**Searching among crystals that contain sodium for a chosen effective electron mass**

Among 13 crystals that contain sodium, we look for one whose effective electron mass is 0.545 mₑ, to within 0.009 mₑ. Each candidate is calculated separately with PBEsol, using VASP. The table below summarizes the band gap of each candidate, taken from earlier calculations.

```
candidate,structure,band gap (eV)
Na5LiS6,Amm2,0.59
NaInF4,R-3m,4.11
K3NaS2O8,P-3m1,5.48
Na2O,antifluorite,1.94
NaTa3O8,Pmmn,3.12
Na2TaNbO6,P4/m,1.92
NaGaGe2O6,C2/c,2.83
Na4SiGeO6,Cm,3.34
NaAgIBr,R3m,1.83
NaPH4O5,P2_1/m,5.41
NaTlI2,P4/mmm,1.82
NaLi3O2,Pn-3m,3.82
Na2CuCl3,P-3m1,1.65
```

Among crystals that contain sodium, a larger band gap has mostly gone together with a larger effective electron mass in earlier results. This helps us decide which candidate to try next. Our starting candidate is NaGaGe2O6. Its effective electron mass turns out to be 0.319 mₑ. That lies below the target, so we look for a larger band gap. The choice is NaInF4, whose band gap is 4.11 eV, and the result is 0.542 mₑ. Since this falls within the tolerance, this crystal is the answer, found after two runs.